## Selecting from crystals of four elements by transverse speed of sound

Here the question is which of 11 crystals of four elements reaches a transverse speed of sound of 2.884 km/s, within 0.060 km/s. The candidates are calculated with PET-OMat-S in UPET, one at a time.

Each candidate's mean atomic mass is known in advance. The values are as follows.

\begin{tabular}{lrr}
\hline
candidate & structure & mean atomic mass (u) \\
\hline
YVPb2O6 & Amm2 & 65.02 \\
ZrTiTa2Si4 & Pmmm & 76.67 \\
AlFePtRh & Pmmm & 95.20 \\
CsRbCd2Br6 & Fm-3m & 92.26 \\
ScAl2Ga2N5 & C2/m & 30.84 \\
V2Pd2Si3Ge & Pm & 58.95 \\
Al5GaSb3As3 & P3m1 & 66.22 \\
Mg8Te3Se4S & P3m1 & 57.82 \\
La2MnCoO6 & Fm-3m & 48.77 \\
MnFeCo3Ni3 & P-4m2 & 57.96 \\
Sc2V2CoCu & P4/mmm & 52.38 \\
\hline
\end{tabular}

In earlier results for crystals of four elements, the mean atomic mass and the transverse speed of sound have mostly moved in opposite directions, so that a higher mean atomic mass usually means a lower transverse speed of sound. We follow this pattern when choosing the next candidate.

1. For the first candidate, YVPb2O6, the transverse speed of sound is 1.718 km/s.
2. As the value falls short of the target, a crystal with a lower mean atomic mass is chosen next. This is La2MnCoO6, at 48.77 u, and the result is 2.976 km/s.
3. A linear estimate from the two most recent results suggests a mean atomic mass of roughly 49.96 u. The closest candidate left is Sc2V2CoCu, at 52.38 u, which yields 2.712 km/s.

After three runs, it is worth taking stock. The rule behind the search, together with the values computed so far, places the wanted mean atomic mass between 48.77 u and 52.38 u. None of the candidates left to try has a value in that interval, so the search stops at this point. Of the crystals computed, La2MnCoO6 came closest, at 2.976 km/s.